The density of ScN (rock salt) should come to 4.283 g/cm³, within 0.010 g/cm³. I searched for the biaxial strain in the (001) plane that does this, using PET-OMat-S+D3(BJ) in UPET. We can only run it at 0, +1.2, +2.4 and +3.6 %.

The first run, at 0 %, gave 4.362 g/cm³.

So far the value is too high. Since stretching a crystal usually lowers its density, the next setting should be +1.2 %. It gives 4.284 g/cm³. This lies within the tolerance of the target. The search took two runs.